The pressure at which the Fermi velocity of InAg3 (Cu3Au type) comes to 13.30 ×10⁵ m/s, within 0.06 ×10⁵ m/s, is sought. Calculations were performed with PBEsol in SIESTA. No settings other than 0, 5, 10, 15 and 20 GPa were considered in the calculations.

The search is started at 10 GPa, where 12.97 ×10⁵ m/s is obtained. As the value is too low and a single run gives no direction, a further run at 5 GPa is required. It gives 12.65 ×10⁵ m/s. A linear estimate through the last two results gives about 15.2 GPa. The closest available setting, 15 GPa, is used next and yields 13.26 ×10⁵ m/s. The target 13.30 ×10⁵ m/s is thereby reached within the tolerance, and no further runs were made.

The runs are summarized in the following table in the order in which they were made.

```
pressure (GPa)	mean Fermi velocity (×10⁵ m/s)
10	12.97
5	12.65
15	13.26
```